The biaxial strain in the (010) plane required for a chosen volume per atom in PdPt3Si2 (Amm2)

Our task is to locate the biaxial strain in the (010) plane that brings the volume per atom of PdPt3Si2 (Amm2) to 14.649 Å³, within 0.010 Å³, by means of MACE-MPA-0 calculations in MACE 0.3.16. Runs may be carried out at -2, -1, 0, +1 and +2 %, and at no other settings.

The calculation at −1 %, our starting point, gives 14.727 Å³. We know from physics that stretching a crystal usually gives it more volume. With the present value too high, the appropriate next setting is −2 %, and the calculation there gives 14.643 Å³. The result is within the tolerance, so the target of 14.649 Å³ is met and no further runs are needed.